Which of 13 crystals that contain caesium attains a maximum zone-centre phonon frequency without LO shift of 555 cm⁻¹, within a tolerance of 40 cm⁻¹? Candidates are calculated in turn, at the r2SCAN level in the unnamed code.

For each candidate, the mean atomic mass is available beforehand, as shown below.

| candidate | mean atomic mass (u) |
|---|---|
| Cs2Ge2O3 (R-3m) | 65.6 |
| Cs2IBr (R-3m) | 118.2 |
| Cs2NaMoF6 (Fm-3m) | 49.9 |
| Cs3Bi2Br9 (P-3m1) | 109.7 |
| CsSN (Amm2) | 59.7 |
| CsNaSe (half-Heusler) | 78.3 |
| Cs3NbO8 (I-42m) | 51.6 |
| CsCN (Amm2) | 53.0 |
| CsRe2P2 (I4/mmm) | 113.5 |
| CsTaO3 (cubic perovskite) | 72.4 |
| CsLiWO4 (F-43m) | 55.4 |
| Cs2GePbI6 (Fm-3m) | 130.7 |
| CsLaZr2O6 (Amm2) | 55.0 |

Earlier results for crystals that contain caesium show that those with a higher mean atomic mass mostly have a lower maximum zone-centre phonon frequency without LO shift, and this guides the choice of candidate.

1. Starting with Cs3NbO8, one obtains a maximum zone-centre phonon frequency without LO shift of 908 cm⁻¹.
2. To lower the result, a candidate with a higher mean atomic mass is needed, and CsTaO3 (72.4 u) is calculated next, giving 431 cm⁻¹.
3. On a linear estimate from the last two results, the target corresponds to a mean atomic mass of roughly 67.0 u. The closest remaining candidate is Cs2Ge2O3, at 65.6 u, which yields 642 cm⁻¹.

After three runs, the search ends without a match. The rule that guided it, together with the values obtained, points to a mean atomic mass between 65.6 u and 72.4 u for a target of 555 cm⁻¹, but no candidate left untried lies in that range. Of the crystals computed, Cs2Ge2O3 came closest, with 642 cm⁻¹.